### Picking a crystal with a set band gap from crystals of space group P6_3

This brief searches 10 crystals of space group P6_3 for one whose band gap is 3.17 eV, to within 0.20 eV. Each candidate is calculated in turn with PBEsol, using VASP 6.6.1. Earlier calculations give the formation energy for every candidate, as shown in the table.

```
candidate  formation energy (eV/atom)
RbNaBeF4                       −3.021
KGaSiO4                        −2.420
CsNaBeF4                       −3.034
KAlSiO4                        −2.858
Y3AlCdS7                       −1.641
KGaGeO4                        −1.909
KGaSnO4                        −1.722
CsAlSiO4                       −2.859
AgIO3                          −0.364
InI3O9                         −0.734
```

The choice here is guided by earlier results for crystals of space group P6_3: a higher formation energy mostly comes with a smaller band gap.

First in line is KGaSnO4, with a calculated value of 2.28 eV.

To bring the value up, the search moves to a lower formation energy. With −2.420 eV/atom, KGaSiO4 is chosen, and it gives 3.96 eV.

A linear estimate from the last two results places the target near a formation energy of −2.092 eV/atom. The closest remaining candidate is KGaGeO4 (−1.909 eV/atom), which yields 3.18 eV.

This crystal is the one that was looked for, and the search ends here.